**Search over pressure for a set mean nearest-neighbour distance in HfMoO5 (I4mm)**

For HfMoO5 (I4mm), the question is which pressure gives a mean nearest-neighbour distance of 1.8255 Å, to within 0.0010 Å. It is answered with PBEsol calculations in the unnamed plane-wave code. Only the following settings can be calculated: 0, 2.5, 5 and 7.5 GPa.

A first run at 0 GPa yields 1.8544 Å. So far the value is too high. It is known that pressure usually brings the atoms closer together. Accordingly, 5 GPa is tried next and gives 1.8350 Å.

From the last two runs, a linear estimate places the target at roughly 7.4 GPa. The run at 7.5 GPa, the nearest setting, yields 1.8261 Å. That meets the target of 1.8255 Å within the tolerance, and the search stops after three runs.